The strain along [0001] under uniaxial stress that brings the volume per atom of In4Au3Sn2 (P-3m1) to 24.261 Å³ ± 0.008 Å³ is sought, using r2SCAN in VASP. Permitted settings for the runs are 0, +0.75, +1.5 and +2.25 %. Intermediate values are not available.

The first run, at 0 %, gives 24.209 Å³. The current value is too low, and stretching a crystal usually gives it more volume. The search therefore moves to +1.5 %. The result there is 24.317 Å³. A straight-line estimate gives about +0.72 %. The nearest setting, +0.75 %, yields 24.261 Å³. The result lies within the tolerance, and no further runs are needed.